Search among 11 films that contain zinc for an electron affinity of 4.446 eV, within 0.070 eV. Each candidate is calculated separately with PBEsol, using GPAW.

Previous calculations provide the band gap of all candidates. They are collected in the following table.

```
candidate          crystal structure    film  band gap (eV)
ZnSe(110)                zinc blende  17.9 Å          1.565
ZnCdTe2(11-20)                   R3m   4.4 Å          2.157
ZnSnN2(11-20)                   P3m1   3.4 Å          0.863
Na4ZnCdS4(001)                  I222  21.8 Å          2.097
ZnCu2GeSe2S2(010)             Pmn2_1  13.2 Å          0.599
ZnP2(001)                   P4_32_12   9.2 Å          1.356
ZnCd2S3(100)                      C2  12.0 Å          1.680
ZnCd3Te4(010)                     Cm   9.0 Å          1.746
MgZn2Te3(11-20)                 P3m1   4.4 Å          2.540
ZnSnTe3(11-20)                   R3m   4.2 Å          0.875
MgZnHF3(110)                    Cmcm   4.5 Å          5.923
```

In earlier results for films that contain zinc, the band gap and the electron affinity mostly move in opposite directions: a larger band gap, a smaller electron affinity. This trend guides the search among the candidates.

The first candidate is ZnSnN2(11-20). Its electron affinity comes out at 4.641 eV.

Too high, so a larger band gap is chosen: ZnP2(001), at 1.356 eV. Result: 3.709 eV.

Linear estimate: band gap about 0.966 eV. Nearest remaining candidate: ZnSnTe3(11-20), 0.875 eV. Result: 4.077 eV.

After three runs, the search stops here. The rule and the results so far place the band gap of the wanted crystal between 0.863 eV and 0.875 eV. No untried candidate has a band gap in that range. The closest value came from ZnSnN2(11-20), with 4.641 eV.